### Finding the biaxial strain in the (010) plane at which VCu3Se2S2 (Cmm2) has the wanted minimum direct gap

We want to find the biaxial strain in the (010) plane at which the minimum direct gap of VCu3Se2S2 (Cmm2) comes to 1.38 eV, to within 0.01 eV, using r2SCAN calculations in VASP. The setup allows runs at -2.4, -1.2, 0, +1.2 and +2.4 % only, and nothing in between.

A first run at -1.2 % yields 1.44 eV.

This is too high. A single run says nothing about which way the value moves, so we tried +1.2 % as well and got 1.38 eV. With 1.38 eV at +1.2 %, the target is reached, and the search is complete after two runs.